**CuAgO (Cmme) with the pressure varied to match a required maximum zone-centre phonon frequency without LO shift**

The exercise asked at which pressure the maximum zone-centre phonon frequency without LO shift of CuAgO (Cmme) reached 670.3 cm⁻¹, within 1.0 cm⁻¹. Calculations with PBEsol in VASP 6.6.1 were used to answer it. The available settings were 0, 2.5, 5 and 10 GPa, and no calculations were made between or beyond them.

The search started with a run at 0 GPa, which gave 676.6 cm⁻¹.

With the first run at the end of the available range and its result too high, every remaining candidate lay on one side. We took 5 GPa next and obtained 666.1 cm⁻¹.

The linear estimate from the last two runs was about 3.0 GPa. The closest setting available was 2.5 GPa, and it gave 669.7 cm⁻¹.

With the result inside the tolerance around the target of 670.3 cm⁻¹, the search finished after three runs.